The question for this entry: which of 14 crystals that contain tin has a Young's modulus of 217 GPa, within 7 GPa? We calculate the Young's modulus with MACE-MPA-0 in MACE, one candidate at a time. Before starting, it helps to have the formation energy of each candidate at hand. These values come from earlier calculations:

```
candidate,structure,formation energy (eV/atom)
SrTiSnPbO6,P4_2/mmc,-2.40
BaHf2SnO6,P4/mmm,-3.06
MgIn2SnO6,P-6m2,-1.81
ZnAg2SnS4,Ama2,-0.37
BaAl2SnO6,P4/mmm,-2.37
Si9Sn,R3m,0.06
Co2Cu3AuSn6,P312,-0.04
Sn8Sb4BrCl3,R-3m,-0.31
Mg4Si2GeSnN8,P1,-0.86
Sn3Pb2C5,C2,1.02
Co4Ag5Sn3,P3m1,0.19
Co2Ag5Pd2Sn3,P3m1,-0.01
HfSiSn2O8,C2/m,-2.45
RbSn2Sb3O12,R-3,-1.51
```

Among crystals that contain tin, a higher formation energy mostly goes with a lower Young's modulus, according to earlier results. This tells us where to look first.

The first candidate is Co4Ag5Sn3. Its Young's modulus comes out as 52 GPa.

Since we fell short, we look for a lower formation energy. HfSiSn2O8, at -2.45 eV/atom, gives 262 GPa.

From the two latest results, a straight line gives a formation energy of roughly -1.88 eV/atom. Among those left, MgIn2SnO6 is nearest with -1.81 eV/atom, and its result is 83 GPa.

Drawing a straight line through the last two points, we expect the target near a formation energy of -2.29 eV/atom. So we take BaAl2SnO6 (-2.37 eV/atom) and get 103 GPa.

That is too low, so next we take a crystal with a lower formation energy: SrTiSnPbO6, whose formation energy is -2.40 eV/atom. It gives 220 GPa.

This is close enough to the target of 217 GPa, and the search ends with this crystal after five runs.